To find, among 11 crystals with the fluorite structure, the one with a lattice parameter a of 4.6657 Å, within 0.0900 Å, I calculated the candidates one by one using PET-OMAD-S in UPET.

The mean atomic mass, which did not need calculating, is given for each candidate in the table below.

```
candidate,mean atomic mass (u)
SrCl2,52.8
CdF2,50.1
NbH2,31.6
PdSi2,54.2
YH2,30.3
ScH2,15.7
SiPb2,147.5
PbCl2,92.7
ZrSe2,83.1
SrI2,113.8
WSi2,80.0
```

The choice was guided by earlier results for crystals with the fluorite structure, where those with a higher mean atomic mass mostly also have a larger lattice parameter a.

For ZrSe2, the first one I calculated, the result was 6.4981 Å.

That is too high, so next I took a crystal with a lower mean atomic mass: ScH2, whose mean atomic mass is 15.7 u. It gave 4.7244 Å.

This is therefore the crystal the search was meant to find, reached after two runs.